At which biaxial strain in the (0001) plane does SnS2 (CdI2 type) reach a density of 4.357 g/cm³, within 0.005 g/cm³? We answer that by running PBE+D3 calculations in VASP. Keep in mind that the choices are -1, -0.5, 0, +0.5 and +1 %. We can't do a run at any other setting.

We start at 0 % and get 4.333 g/cm³. We know that stretching a crystal usually lowers its density. With the current value too low, the sensible next step is -0.5 %, and that gives 4.359 g/cm³. That's within the tolerance of the target, so we can stop here.